Which of 11 crystals that contain oxygen has a volume per atom of 8.321 Å³, within 0.200 Å³? The volume per atom is calculated with r2SCAN in VASP 6.6.1 for one candidate at a time. Listed below is the mean atomic mass of every candidate, which is known in advance.

| candidate | structure | mean atomic mass (u) |
|---|---|---|
| MgZnO2 | Pmc2_1 | 30.42 |
| Mg4Bi2O | I4/mmm | 75.88 |
| TaAsO | P2_1/c | 90.62 |
| BaSrTaSnO6 | P4mm | 62.06 |
| MgSnO3 | R3m | 38.20 |
| Nd2O3 | P-3m1 | 67.30 |
| IrRu3O8 | P2/m | 51.95 |
| Nb3VO8 | Cmmm | 38.14 |
| Al3GaCu4O8 | C2/m | 33.30 |
| MgSnO2 | P2_1/m | 43.75 |
| Li2AlGaO4 | C2/m | 21.82 |

The choice is guided by earlier results for crystals that contain oxygen: in these, a higher mean atomic mass mostly comes with a larger volume per atom.

To begin with, MgSnO2 is calculated and yields 16.045 Å³.

With the result above the target, Li2AlGaO4 is chosen for its lower mean atomic mass of 21.82 u. It gives 8.405 Å³.

The crystal thus meets the target within the tolerance, and the search ended.